**A target mean nearest-neighbour distance among crystals of three elements**

The target is a mean nearest-neighbour distance of 2.1219 Å, with a tolerance of 0.0300 Å. We compute candidates from 9 crystals of three elements one after the other, using SevenNet-l3i5 in SevenNet 0.13.0. The mean atomic mass is already known for every candidate. The table lists it:

\begin{tabular}{lrr}
\hline
candidate & structure & mean atomic mass (u) \\
\hline
HfZnO3 & R3c & 58.37 \\
MoTeO6 & Pmm2 & 39.94 \\
Mg3ZnF8 & Imm2 & 24.19 \\
Si3Ge3N8 & Pm & 29.59 \\
Ni2WSn & Heusler & 104.98 \\
Zn2SiO4 & spinel & 31.83 \\
W3Si5Ge & Cm & 84.95 \\
YAlSe3 & P6\_3/mmc & 70.56 \\
MnInNi2 & Heusler & 71.79 \\
\hline
\end{tabular}

Among crystals of three elements, a higher mean atomic mass mostly goes with a larger mean nearest-neighbour distance, according to earlier results. We use this to pick the next candidate. We begin with MoTeO6 and find 1.8807 Å. Since the result is too low, we go to a higher mean atomic mass: HfZnO3, at 58.37 u, gives 2.0045 Å. From a linear estimate through the last two points, the target lies at a mean atomic mass of about 75.85 u. MnInNi2, at 71.79 u, comes closest and returns 2.6172 Å. Drawing a straight line through the last two results, we expect the target at a mean atomic mass of about 60.94 u. The nearest candidate left is YAlSe3 (70.56 u), which yields 2.6055 Å. We end the search after four runs with no crystal found. Applied to the values obtained, the rule that guides the search requires a mean atomic mass between 58.37 u and 70.56 u. All untried candidates lie outside this window. The closest value is HfZnO3's, 2.0045 Å.